Tuning the band gap of SrSe (rock salt) by pressure

At which pressure does SrSe (rock salt) have a band gap of 1.74 eV? Tolerance 0.01 eV. Runs use PBEsol in VASP. The available settings are 0, 2, 4 and 6 GPa. Nothing in between can be run.

First run at 0 GPa: 2.02 eV.

The value from the first run was too high. That run was already at an end of the available settings. So the search moves to the one side left. Next is 2 GPa, with 1.92 eV.

A line through the last two points hits the target near 5.6 GPa. Closest option is 6 GPa. Got 1.74 eV.

That is within the tolerance. We stop here.

Table of runs, in order:

| pressure (GPa) | band gap (eV) |
|---|---|
| 0 | 2.02 |
| 2 | 1.92 |
| 6 | 1.74 |